The strain along [001] under uniaxial stress at which TiAlRu (Amm2) attains a prescribed volume per atom

At which strain along [001] under uniaxial stress does the volume per atom of TiAlRu (Amm2) come to 15.502 Å³, within a tolerance of 0.020 Å³? Calculations with r2SCAN, carried out in VASP, are used to answer this. Runs were possible at -3, -1.5, 0, +1.5 and +3 % only, and the discussion below is confined to these settings.

The first calculation, at +1.5 %, gives 15.430 Å³. At +3 %, the calculation gives 15.512 Å³. This setting was selected because the preceding value was too low and because stretching a crystal usually gives it more volume. With this result, the target of 15.502 Å³ is met within the tolerance, and the search concludes after two runs. Between the runs, interpolation gives about +2.82 % as the setting at which the value would be exactly 15.502 Å³.